Finding the thickness of a film with (11-20) faces that gives GaAlN2 (P3m1) the wanted electron affinity

The goal is an electron affinity of 2.91 eV for GaAlN2 (P3m1), within 0.02 eV. We vary the thickness of a film with (11-20) faces and calculate each setting with PBE0@PBE in GPAW 26.7.0. We take the structures from an earlier relaxation with PBEsol. The workflow accepts only 4.7, 6.3, 7.9 and 9.4 Å as settings, so the answer has to come from this list.

We start at 4.7 Å and get 3.17 eV. Our first run sits at an extreme setting, and its value comes out too high. Only settings on one side remain, so we try 6.3 Å next, which gives 2.90 eV. This lies within the tolerance, so the search stops here after two runs.